Sc2InBiN4 (P4/mmm): adjusting the biaxial strain in the (001) plane to obtain a set density

For Sc2InBiN4 (P4/mmm), the biaxial strain in the (001) plane was varied to bring the density to 7.355 g/cm³, within 0.020 g/cm³. Each run was a PBEsol calculation in GPAW 26.7.0. For this question, the available settings were -2, -1, 0, +1 and +2 %, and each run used one of these values.

I started at 0 %, which gave 7.555 g/cm³. At this point the value was too high. From physics, stretching a crystal usually lowers its density. Following this, +1 % was run next and gave 7.453 g/cm³. From a straight line through the two most recent runs, the target lay at about +2.0 %. The next run was made at +2 %, the nearest available setting, and gave 7.357 g/cm³. This met the target of 7.355 g/cm³ within the tolerance, so the search was complete.